Finding a crystal with a given band gap among crystals that contain iodine

Below, 15 crystals that contain iodine are examined one at a time until one has a band gap within 0.1 eV of 1.0 eV. Each band gap is calculated with PBE+D3(BJ) in GPAW.

Earlier calculations provide the volume per atom for all candidates. They are collected here.

| candidate | volume per atom (Å³) |
|---|---|
| ZnAl2P2I2 (Fmm2) | 26.6 |
| MgCdI4 (P2_1/m) | 39.7 |
| NbSbI (P3m1) | 25.4 |
| MgI2 (R-3m) | 33.6 |
| HfSnP2I2 (Pm) | 27.7 |
| Bi4Se3SI4 (Pm) | 31.4 |
| SbAs2PI2 (P-6m2) | 24.6 |
| K2CaH2I2 (P4/mmm) | 31.6 |
| SbSI (P2_1/m) | 31.6 |
| MgCuPI (R3m) | 22.1 |
| NbBiI (P3m1) | 26.8 |
| CdI2 (P-3m1) | 35.5 |
| PI3 (R-3) | 35.6 |
| CdI2 (CdI2 type) | 35.4 |
| LiAuIBr (P3m1) | 28.0 |

We rely on a trend seen in earlier results for crystals that contain iodine. Those with a larger volume per atom mostly have a larger band gap. Starting with NbSbI, we obtain 0.0 eV. The value lies below the target. The next candidate, Bi4Se3SI4, has a larger volume per atom of 31.4 Å³ and yields 1.5 eV. Drawing a straight line through the last two results, we expect the target near a volume per atom of 29.4 Å³. LiAuIBr, with 28.0 Å³, is the nearest remaining candidate and gives 0.7 eV. The search ends here without a match. Judging by the results so far and the rule that guided the search, the crystal we are looking for should have a volume per atom between 28.0 Å³ and 31.4 Å³, but none of the candidates not yet computed falls in that range. The closest result came from LiAuIBr, at 0.7 eV.